Let's find which biaxial strain in the (100) plane brings the band gap of Al2Ga4As5P (Cm) to 1.50 eV, within 0.02 eV. The calculations use r2SCAN in GPAW 26.7.0. One thing to keep in mind: the structures were relaxed beforehand with a different method, PBEsol. We can only run the calculation at a fixed set of settings, namely -1.5, 0, +1.5 and +3 %.

Our first setting is +1.5 %, and it gives 1.23 eV. The result is too low. To find out which direction helps, we make a second run at −1.5 %, which comes out at 1.51 eV.

So the result falls within the tolerance, and the search is finished after two runs. An interpolation between the runs puts an exact 1.50 eV at roughly −1.39 %.